For Sr3SbN (Pm-3m), the pressure giving a volume per atom of 26.47 Å³, with a tolerance of 0.07 Å³, was searched for. The calculations were carried out at the PBEsol level using Quantum ESPRESSO. Runs are available at 0, 1, 2 and 3 GPa only.

A first calculation was made at 0 GPa, yielding 27.02 Å³. A value that is too high has been obtained up to this point. Since pressure lowers the volume per atom, the setting 1 GPa is selected next, and the result is 26.51 Å³. This lies within the tolerance, and the search is ended.